For TaNbN2 (Imm2), we search for the thickness of a film with (100) faces that brings the mean nearest-neighbour distance to 2.087 Å, allowing a deviation of 0.002 Å. All runs use LDA in the unnamed plane-wave code. Only the following settings are available for runs: 4.4, 5.8, 7.3 and 8.7 Å.

At 7.3 Å, the starting point, the result is 2.116 Å.
We are above the target and do not yet know in which direction the value falls, so a second run is made at 4.4 Å. It yields 2.080 Å.
We now know the target lies between 4.4 Å and 7.3 Å. So we choose 5.8 Å and obtain 2.086 Å.
The value falls within the tolerance, so no further runs are needed. In all, the search took three runs.